Screening of crystals of four elements for a target effective electron mass

A search is made among 15 crystals of four elements for an effective electron mass of 0.20 mₑ, within 0.04 mₑ. One candidate at a time is calculated, with LAK in VASP 6.6.1. The geometries used here come from an earlier relaxation with r2SCAN.

Earlier calculations give the following values of band gap for the candidates.

```
candidate             band gap (eV)
K2NbSbO6 (Pmm2)                 1.6
Sr2MgPb2O7 (P-42_1m)            1.9
LaAl2BiO6 (P4_2/mcm)            3.6
SrLi2Ta2O7 (I4/mmm)             2.9
Cd12TeSe2S9 (P31m)              1.2
BaHgGeSe4 (Ama2)                1.8
Mg4ZrSnO8 (P2/m)                4.5
CdHgSeS (P3m1)                  0.5
AlInCdTe4 (I-4)                 2.0
Al2Ga3InN6 (Pm)                 2.3
LaYZr2O7 (Imma)                 4.1
ZrHfSi2O8 (P2)                  4.4
MgCd4HgSe6 (Cm)                 1.3
SrZrAl2O6 (I-42m)               3.3
CsRb2ScF6 (I4/m)                6.5
```

Previous results for crystals of four elements indicate that a larger band gap mostly comes with a larger effective electron mass. Candidates were chosen with this in mind. A first calculation, for BaHgGeSe4, gives 0.47 mₑ. The result is too high, so a crystal with a smaller band gap is taken next: Cd12TeSe2S9, with 1.2 eV. It gives 0.16 mₑ. The crystal sought has been found.